## Finding the share of N replaced by As that gives Ga2InN3 (Cmc2_1) the lattice parameter a we want

Here we're looking for the share of N replaced by As that gives Ga2InN3 (Cmc2_1) a lattice parameter a of 4.0018 Å, within 0.0300 Å. The calculations are done with PBE+D3 in CP2K. The runs are limited to 0, 16.7, 50 and 83.3 %, with nothing in between.

Starting at 50 %, we get 3.7025 Å. The value is below the target, but one run doesn't tell us which way to move. At 83.3 % we get 3.9906 Å. That's on target: 83.3 % gives 3.9906 Å, and it took two runs in total.